This section determines, by PBEsol calculations in GPAW 26.7.0, the biaxial strain in the (001) plane that brings the density of Fe2NiPt5 (I4/mmm) to 17.71 g/cm³ with a tolerance of 0.03 g/cm³. The set of permitted settings is limited to -3.6, -2.4, -1.2 and 0 %, and any run must use one of these.

At 0 %, the starting point, the result is 17.14 g/cm³.

The value so far is too low. Since stretching a crystal usually lowers its density, the next setting lies on the side this indicates, and -2.4 % gives 17.52 g/cm³.

A straight line through the last two runs reaches the target at about -3.6 %. The nearest available setting is -3.6 %, which gives 17.73 g/cm³.

With this the target of 17.71 g/cm³ is met to within tolerance, and no further runs are needed.